# Identification of a crystal with a prescribed substitution energy among point defects in crystals that contain aluminium

Calculations with PBE in VASP 6.6.1 are performed on one candidate at a time to find which of 11 point defects in crystals that contain aluminium has a substitution energy of 5.92 eV, within 0.20 eV. As a starting point, the change in volume per atom of each candidate, as determined in earlier calculations, is shown below.

| candidate | crystal structure | defect | change in volume (%) |
|---|---|---|---|
| Ta2AlMoN2 | P4mm | O-doped, cell of 24 atoms | 0.21 |
| AlGa3As2N2 | P3m1 | Sn-doped, cell of 32 atoms | 2.72 |
| AlB4Sb5 | R3m | Se-doped, cell of 30 atoms | -0.86 |
| AlGaIn2N4 | I-4 | Zn-doped, cell of 32 atoms | 0.52 |
| AlInCdO4 | Imma | P-doped, cell of 28 atoms | 4.02 |
| AlGa3AsN3 | P3m1 | C-doped, cell of 32 atoms | -0.40 |
| AlBO3 | R-3c | Hg-doped, cell of 40 atoms | 5.79 |
| AlNi | CsCl type | Si-doped, cell of 32 atoms | -0.59 |
| Al6CoRh | P-6m2 | Si-doped, cell of 32 atoms | -0.51 |
| Al2AsP | R3m | S-doped, +1.2% biaxial strain in the (0001) plane, cell of 28 atoms | -0.71 |
| Li9Al4 | C2/m | Zn-doped, cell of 26 atoms | -0.53 |

Earlier results indicate that, within point defects in crystals that contain aluminium, the substitution energy mostly rises with the change in volume per atom: those with a larger change in volume per atom have a higher substitution energy. The search was directed on this basis.

For Zn-doped AlGaIn2N4, the first crystal calculated, the substitution energy comes out as 2.40 eV.

The value is too low, and Sn-doped AlGa3As2N2, having a larger change in volume per atom of 2.72 %, is therefore examined. It gives 2.00 eV.

The rule of thumb is not borne out by Sn-doped AlGa3As2N2, whose result lies further from the target. Factors other than the change in volume per atom are evidently involved, and further candidates are calculated. To raise the result, a crystal with a larger change in volume per atom is selected: Hg-doped AlBO3 (5.79 %). Its calculation yields 9.20 eV.

A straight line through the last two results places the target at a change in volume per atom of about 4.39 %. Of the remaining candidates, P-doped AlInCdO4 comes nearest (4.02 %) and gives 5.90 eV.

This crystal meets the target within the tolerance and is thus the one being looked for.